# Selecting the pressure for a given mean nearest-neighbour distance in ZnCuSn2O6 (R3)

This section seeks the pressure for which ZnCuSn2O6 (R3) attains a mean nearest-neighbour distance of 2.03 Å, allowing a deviation of 0.01 Å. The mean nearest-neighbour distance is calculated with PBE using VASP. Runs were possible at 0, 4, 8 and 16 GPa only, and the discussion below is confined to these settings.

The first calculation, at 0 GPa, gives 2.06 Å. At 8 GPa, the calculation gives 2.03 Å. This setting was selected because the preceding value was too high and because pressure usually brings the atoms closer together. The result agrees with the target of 2.03 Å to within the tolerance, so no further runs are required.